What pressure brings the band gap of In2SeS (P6_3mc) to 0.59 eV, within 0.01 eV? This was settled by calculations with PBE+D3(BJ), using GPAW. The answer has to be looked for among 0, 1, 2 and 4 GPa, since runs are possible at these settings only.

The search was started at 1 GPa, where 0.62 eV was obtained.

Too high a value was obtained, and one run does not show which way to go. A second run at 0 GPa gave 0.59 eV.

This agrees with the target of 0.59 eV within the tolerance. In total, two runs were made.